Finding the biaxial strain in the (0001) plane at which MoTeSe (R3m) reaches a target band gap

The task is to bring the band gap of MoTeSe (R3m) to 0.85 eV, within 0.01 eV, by changing the biaxial strain in the (0001) plane. Each run is a G0W0@PBE calculation in VASP 6.6.1. The crystal structures were relaxed beforehand with PBE+D3(BJ). Only a fixed set of settings can be used. These are -1, 0, +1 and +2 %.

Our first calculation is at 0 %. It yields 0.80 eV. We are below the target. To find the direction, we also run at +2 %. This gives 0.73 eV. Fit a straight line to the last two points. It predicts the target at about -1.4 %. So we try -1 %, which gives 0.85 eV. This is close enough to 0.85 eV. The search ends after three runs.

All runs described above are listed here in order.

| strain (%) | band gap (eV) |
|---|---|
| 0 | 0.80 |
| 2 | 0.73 |
| -1 | 0.85 |